For SrSnO3 (Imma), we search for the share of O replaced by S that gives a lattice parameter c of 5.7630 Å within 0.0030 Å, calculating each setting with PBEsol in the unnamed code. Keep in mind that calculations are available only at 0, 2.78, 4.17 and 16.67 %, so the answer has to be one of these settings.

We start at 4.17 % and obtain 5.7817 Å. Since the result lies above the target and a single run shows no trend, we add a run at 16.67 %. It gives 5.8231 Å. The direction was wrong. On the other side, at 0 %, we find 5.7632 Å. At 0 % we obtain 5.7632 Å, which is close enough to 5.7630 Å. The search took three runs.